For 13 crystals of three elements, the question is which one has a Fermi velocity of 10.831 ×10⁵ m/s, give or take 0.300 ×10⁵ m/s. The Fermi velocity of each candidate is calculated in turn with LDA in CP2K. All structures were first relaxed with r2SCAN, and these relaxed structures were used here. Known values of mean atomic mass for all candidates are listed here.

<table>
<tr><th>candidate</th><th>structure</th><th>mean atomic mass (u)</th></tr>
<tr><td>ZrVC2</td><td>R-3m</td><td>42</td></tr>
<tr><td>NaNiO2</td><td>C2/m</td><td>28</td></tr>
<tr><td>NiCuSb2</td><td>P-3m1</td><td>91</td></tr>
<tr><td>ZrTiC2</td><td>R-3m</td><td>41</td></tr>
<tr><td>TiAlAg2</td><td>P4/mmm</td><td>73</td></tr>
<tr><td>NaMoO2</td><td>R-3m</td><td>38</td></tr>
<tr><td>TiCrC2</td><td>R-3m</td><td>31</td></tr>
<tr><td>GaCu2Ag</td><td>P4/mmm</td><td>76</td></tr>
<tr><td>Al2CoAg</td><td>Heusler</td><td>55</td></tr>
<tr><td>MoSiC</td><td>I4mm</td><td>45</td></tr>
<tr><td>AlCuAg</td><td>Imm2</td><td>66</td></tr>
<tr><td>Ti2AlCu</td><td>Pmmm</td><td>47</td></tr>
<tr><td>Zr2CN</td><td>R-3m</td><td>52</td></tr>
</table>

Within crystals of three elements, earlier results point to a higher Fermi velocity for those with a higher mean atomic mass, in most cases. This serves as a guide in the search. The search begins with ZrTiC2, which gives 5.480 ×10⁵ m/s. Since the value is below the target, a candidate with a higher mean atomic mass is chosen: GaCu2Ag, at 76 u. Its result is 10.613 ×10⁵ m/s. That makes it the crystal sought, and the search stops after two runs.